Which of the crystals of space group C2/m that contain sulfur has the required volume per atom

Which of 11 crystals of space group C2/m that contain sulfur has a volume per atom of 18.02 Å³, within 0.50 Å³? To answer this, we calculate the volume per atom of one candidate after another with MACE-MPA-0 in MACE 0.3.16.

We have at our disposal the mean atomic mass of each candidate, listed in the table below.

```
candidate    mean atomic mass (u)
Ge5Se3S2                       66
Cr3S4                          41
Na2LaLuS4                      61
MgCuS2                         38
Cr2FeSe2S2                     55
Mg3CdS4                        39
ZnCd5S6                        68
Sr2ZrHfS4O2                    61
Pb4TeSeS2                     137
K2LaLuS4                       65
Pb4Te2SeS                     149
```

Earlier results for crystals of space group C2/m that contain sulfur show that those with a higher mean atomic mass mostly have a larger volume per atom as well. This guides the choice of the next candidate. We begin with Mg3CdS4, for which the calculation gives 18.59 Å³. Too high a value calls for a lower mean atomic mass. The next candidate is MgCuS2, at 38 u, and it yields 17.87 Å³. This meets the requirement, and the search is complete after two runs.